Among 8 crystals of two elements, a crystal with a band gap of 4.008 eV, within 0.200 eV, is sought. Each candidate is calculated in turn with r2SCAN using the unnamed code. The calculations used structures previously relaxed with PBE. Each candidate is listed below with its mean atomic mass, which is already known.

| candidate | mean atomic mass (u) |
|---|---|
| ZrO2 (P2_1/c) | 41 |
| SiGe (Amm2) | 50 |
| NiPt (P4/mmm) | 127 |
| MnS (NiAs type) | 43 |
| CeO2 (rutile) | 57 |
| FeMo (P4/mmm) | 76 |
| Si3N4 (P31c) | 20 |
| Ta6In5 (P6_3/mmc) | 151 |

Earlier results for crystals of two elements show that a higher mean atomic mass mostly comes with a smaller band gap. This trend guides the choice of candidates.

The first candidate is CeO2, with a calculated band gap of 2.249 eV.

The result is too low. The next candidate, Si3N4, has a lower mean atomic mass (20 u) and gives 5.269 eV.

Linear estimation from the last two results places the target near a mean atomic mass of 35 u. The closest remaining candidate is ZrO2, at 41 u, which gives 4.134 eV.

This lies inside the tolerance, which identifies this crystal as the one sought.